Identifying a crystal with a prescribed maximum zone-centre phonon frequency without LO shift among crystals of three elements

To find a crystal among 12 crystals of three elements whose maximum zone-centre phonon frequency without LO shift equals 502.28 cm⁻¹ within 10.00 cm⁻¹, we calculated the maximum zone-centre phonon frequency without LO shift candidate by candidate using MACE-MPA-0 in MACE.

The following table gives, for each candidate, the volume per atom known from earlier calculations.

```
candidate  structure  volume per atom (Å³)
Nb6CoCu         Pm-3                16.518
GaIn2N3         Immm                11.938
HfTiS4          Cmmm                21.095
RbAg3O2        P-3m1                25.041
TaNbSe5         Pmm2                26.874
In6As5P           Pm                29.147
LaFeSi        P4/nmm                19.536
NiIrGe          Amm2                13.581
In2CO          P-6m2                15.691
TaSiC2        P6_3mc                12.466
GaIn2Te3        C2/m                29.369
ZnHgS2         P-6m2                23.471
```

For crystals of three elements, a larger volume per atom has mostly been found alongside a lower maximum zone-centre phonon frequency without LO shift in earlier results, which informed the order in which candidates were examined.

The search started with GaIn2Te3, whose maximum zone-centre phonon frequency without LO shift comes out as 111.79 cm⁻¹. The value falls short of the target, and we therefore selected GaIn2N3, whose volume per atom of 11.938 Å³ is smaller. Its calculation gives 502.85 cm⁻¹. Its value matches the target of 502.28 cm⁻¹ within the tolerance, so this is the crystal that was sought.